At which shear strain between [11-20] and [1-100] does the minimum direct gap of NiCO3 (R-3c) come to 1.423 eV, within 0.006 eV? We answer this with calculations using PBEsol in VASP. The setup permits runs at 0, +1.5, +3 and +4.5 %. No intermediate or further settings enter the calculation.

We start at 0 % and obtain 1.507 eV. The value from the first run is too high. That run used an extreme setting, so the search moves to the one side left open and tries +1.5 %. The result is 1.466 eV. From a linear estimate through the last two points, the target lies at about +3.1 %. At the nearest setting, +3 %, we find 1.424 eV. This is close enough to the target of 1.423 eV, and the protocol ends after three runs.